### C (diamond): finding the share of C replaced by Ge that gives a chosen mean nearest-neighbour distance

We seek the share of C replaced by Ge at which the mean nearest-neighbour distance of C (diamond) comes to 2.537 Å, within 0.050 Å. Each run is a calculation with GFN1-xTB in tblite. The settings open to calculation are 0, 37.5, 50, 87.5 and 100 %.

The search starts at 87.5 %, where the value is 2.307 Å. The value falls short of the target. To learn the direction, we try 50 %, which gives 2.006 Å.

The last step went the wrong way. The next run is on the other side, at 100 %, and gives 2.511 Å. The tolerance is satisfied. The search therefore ends.